### Search for a target formation energy among crystals of space group I-4m2

Calculations with LDA in CP2K 2026.2, carried out for one candidate at a time, are used to find which of 14 crystals of space group I-4m2 has a formation energy of -3.2947 eV/atom within 0.1000 eV/atom.

Earlier calculations give the volume per atom of each candidate, as listed in the following table.

| candidate | volume per atom (Å³) |
|---|---|
| Hg3Pb2S5 | 27.8 |
| Al3AsP2 | 20.7 |
| SnBiSbTe4 | 33.2 |
| GaIn2N3 | 13.8 |
| Ga2InAs3 | 24.0 |
| GeSb2Se4 | 25.0 |
| Y2VPO8 | 12.2 |
| Mg2Zn2CdSe5 | 24.5 |
| GeSb2S4 | 22.1 |
| MgAl2Ga | 17.2 |
| InGe | 21.6 |
| La3Ti2N3O4 | 12.8 |
| ScGeSbS4 | 20.8 |
| GeSb2Te4 | 30.6 |

Among crystals of space group I-4m2, a larger volume per atom has in earlier results mostly gone together with a higher formation energy, and the selection follows this relation.

1. The initial calculation, for Mg2Zn2CdSe5, yields -0.8331 eV/atom.
2. A result above the target calls for a crystal with a smaller volume per atom. The next candidate, Y2VPO8 (12.2 Å³), gives -3.3392 eV/atom.

This crystal is therefore the one sought, and the search ends.